Share of Te replaced by Se as a means to set the volume per atom of ZnCd3Te4 (P-43m)

At which share of Te replaced by Se does the volume per atom of ZnCd3Te4 (P-43m) reach 25.7 Å³, within 0.3 Å³? We answer this with LDA calculations in VASP 6.6.1. Calculations are available only at 0, 25, 50, 75 and 100 %.

A first calculation at 75 % yields 27.2 Å³. This is too high, and one run does not show the direction, so a second run follows at 50 %. It gives 28.6 Å³. The direction was wrong. On the opposite side, at 100 %, the result is 25.8 Å³. The result lies within tolerance, so the search stops after three runs.